# Which biaxial strain in the (100) plane brings Ti4CN3 (Cmmm) to the wanted mean nearest-neighbour distance?

Our target is a mean nearest-neighbour distance of 2.1167 Å for Ti4CN3 (Cmmm), within 0.0010 Å. We vary the biaxial strain in the (100) plane and calculate each setting with PBEsol in VASP 6.6.1. We restrict the search to -1, -0.5, 0, +0.5 and +1 %, since the setup allows runs at these settings only.

The first run, at 0 %, gives 2.1066 Å. The last run leaves the value too low. It is known that stretching a crystal usually moves its atoms apart. Accordingly, the next run takes +1 %, giving 2.1162 Å. This falls within the tolerance, which completes the search in two runs.